## Finding the pressure that gives NbN (WC type) a target mean nearest-neighbour distance

This section searches for the pressure at which NbN (WC type) has a mean nearest-neighbour distance of 2.220 Å, within 0.001 Å. The runs use PBE in ABINIT 10.8.3. The data set covers 0, 4, 8 and 12 GPa and no intermediate settings.

Starting at 4 GPa gives a value of 2.228 Å. The value so far is too high. Since pressure usually brings the atoms closer together, the next run uses 12 GPa, which gives 2.211 Å. The last two runs, joined by a straight line, point to about 7.8 GPa. The nearest setting available is 8 GPa, and it gives 2.219 Å. This is within the tolerance, so the search ends here.